Calculations with r2SCAN in the unnamed code, one candidate at a time, are used to find which of 11 crystals of three elements has a maximum zone-centre phonon frequency without LO shift of 372 cm⁻¹, within 20 cm⁻¹. Earlier calculations give the mean nearest-neighbour distance of each candidate, listed in the table below.

\begin{tabular}{lrr}
\hline
candidate & structure & mean nearest-neighbour distance (Å) \\
\hline
AlIn5N6 & Pmm2 & 2.069 \\
ScCuS2 & I-42d & 2.355 \\
ZrTiN2 & P-6m2 & 2.192 \\
AlCuIr & P3m1 & 2.543 \\
AlIn3As4 & P-43m & 2.540 \\
Al3AsP2 & P3m1 & 2.385 \\
FeBO3 & R-3c & 1.509 \\
Hg4SeS3 & P3m1 & 2.580 \\
YAlO3 & Imma & 1.956 \\
K3I2Cl & P-3m1 & 3.373 \\
HfCdO3 & R-3 & 2.081 \\
\hline
\end{tabular}

We can be guided by a trend seen before in crystals of three elements: those with a larger mean nearest-neighbour distance mostly have a lower maximum zone-centre phonon frequency without LO shift. Our first choice is FeBO3, which gives 1220 cm⁻¹. Too high. We therefore choose Hg4SeS3, whose mean nearest-neighbour distance is larger (2.580 Å), and find 274 cm⁻¹. From a straight line through the last two results we estimate a mean nearest-neighbour distance of 2.469 Å. The nearest candidate left is AlIn3As4, with 2.540 Å, giving 328 cm⁻¹. The result is below the target. The next candidate should have a smaller mean nearest-neighbour distance, so we take ScCuS2 (2.355 Å) and obtain 364 cm⁻¹. The result fits the target of 372 cm⁻¹, so this is the crystal we wanted. In all, the search took four runs.